I looked for the biaxial strain in the (0001) plane at which the volume per atom of WS2 (P6_3/mmc) hits 17.6 Å³ (tolerance 0.1 Å³), using LDA in ABINIT 10.8.3. Runs are only available at -0.75, 0, +0.75 and +1.5 %.

Starting at −0.75 %: 16.9 Å³. The value is too low, and since stretching a crystal usually gives it more volume, the next run uses 0 %. It gives 17.1 Å³. Drawing a straight line through the last two results gives about +1.87 %. At +1.5 %, the closest setting, the result is 17.6 Å³. Close enough to 17.6 Å³, so that ends the search after three runs.

The table lists every run from above in the order it was made.

```
strain (%)	volume per atom (Å³)
-0.75	16.9
0	17.1
1.5	17.6
```